ZnSe (zinc blende): the shear strain ε_xy for a given band gap

The question is which shear strain ε_xy brings the band gap of ZnSe (zinc blende) to 1.25 eV within 0.01 eV. It is answered by runs with LDA in the unnamed plane-wave code. Runs are possible only at 0, +0.29, +0.57, +0.86, +1.14, +1.43, +1.71 and +2 %.

The first run, at +1.14 %, gives 1.17 eV.

The value is below the target. With one point the direction is unknown. A second run at +0.29 % gives 1.23 eV.

A straight line through the last two runs reaches the target near +0.01 %. The nearest available setting is 0 %, which gives 1.25 eV.

This is within the tolerance of the target. The search ends with three runs in total.